The question was what strain along [001] under uniaxial stress brings the band gap of Cd2WMoO8 (P2) to 2.510 eV, give or take 0.005 eV. I searched for the answer with PBEsol in Quantum ESPRESSO. Of all the settings, only -2.4, -1.2, 0, +1.2 and +2.4 % are open to me for runs.

I began with 0 %, which gave 2.489 eV. Since the value was too low and one run says nothing about the direction, I checked -1.2 % too and found 2.507 eV. This is close enough to 2.510 eV, and the search ended with that run.